Setting pressure for a target lattice parameter a in InAg3 (Cu3Au type)

This entry seeks the pressure at which InAg3 (Cu3Au type) has a lattice parameter a of 4.1219 Å. A deviation of 0.0040 Å is accepted. The runs use r2SCAN+D3(BJ) in VASP. Runs are available only at the following settings: 0, 2.5, 5 and 7.5 GPa.

Starting at 7.5 GPa gives a value of 4.0704 Å. The result up to now is too low. The relevant fact is that pressure usually shortens the lattice parameters. This points toward 2.5 GPa. At 2.5 GPa the value is 4.1244 Å.

This is close enough to the target. No further runs are needed. A value of exactly 4.1219 Å is expected near 2.73 GPa, by interpolation between the runs.